**Solving for the share of Si replaced by Ge at which Si2N2O (Cmc2_1) reaches a target lattice parameter b**

The question is at which share of Si replaced by Ge the lattice parameter b of Si2N2O (Cmc2_1) reaches 5.6096 Å. A tolerance of 0.0100 Å is allowed. Calculations with PBE in Quantum ESPRESSO 7.5 answer it. The search is limited to the settings 0, 25, 50, 75 and 100 %.

A run at 75 % comes first. It returns 5.7610 Å. Too high. A single run cannot show the direction. The next run is at 50 %. It yields 5.6894 Å. The linear estimate from the last two runs is about 22 %. We run the nearest setting, 25 %. The result is 5.6123 Å. That lies within the tolerance. The search took three runs.